The question is which of 13 crystals that contain zirconium has a density of 9.4 g/cm³, within 0.2 g/cm³. The density is calculated for one candidate at a time with PBE in the unnamed plane-wave code. The following table lists the mean atomic mass of the candidates, which is known beforehand.

| candidate | structure | mean atomic mass (u) |
|---|---|---|
| Ba3Zr2Te7 | I4/mmm | 124 |
| Zr2HfVO8 | Pmm2 | 45 |
| ZrHf3As3C | Amm2 | 108 |
| Zr2HfNbO8 | Pmm2 | 48 |
| Ba2ZrTiO6 | Pmm2 | 51 |
| Zr2In3Au3 | P-4m2 | 140 |
| ZrHfSiGeO8 | Pm | 42 |
| ZrTi3O8 | Cmmm | 30 |
| ZrB2 | P6/mmm | 38 |
| Zr3Al2W3C4 | P-3m1 | 77 |
| Ce2ZrCoO6 | Fm-3m | 53 |
| ZrHfO4 | R-3m | 56 |
| Sr4Zr3SnO12 | P4/m | 47 |

Among crystals that contain zirconium, mean atomic mass and density mostly rise together according to earlier results. This trend was used to pick the next candidate. For Zr2HfVO8, taken as the first candidate, 6.8 g/cm³ is obtained. To bring the result up, Zr3Al2W3C4 was tried, having a higher mean atomic mass of 77 u. It gives 9.3 g/cm³. The search therefore stops here, since this is the crystal that was sought.